The aim is to find, by calculation with PBE in VASP 6.6.1, the pressure for which the mean nearest-neighbour distance of TaNi2 (I4/mmm) equals 2.579 Å within 0.002 Å. Calculations are available at 0, 3, 6 and 9 GPa and at no other settings.

The search opens with a run at 0 GPa, which gives 2.600 Å.

It is known that pressure usually brings the atoms closer together. Given a value that is too high, the search turns to 3 GPa, where the result is 2.589 Å.

A linear estimate from the last two results puts the target near 5.7 GPa. The closest setting that can be used is 6 GPa, where the result is 2.578 Å.

Since this falls within the tolerance, the search is complete.

Each of the runs discussed so far appears in the table that follows, arranged in order of execution.

\begin{tabular}{lr}
\hline
pressure (GPa) & mean nearest-neighbour distance (Å) \\
\hline
0 & 2.600 \\
3 & 2.589 \\
6 & 2.578 \\
\hline
\end{tabular}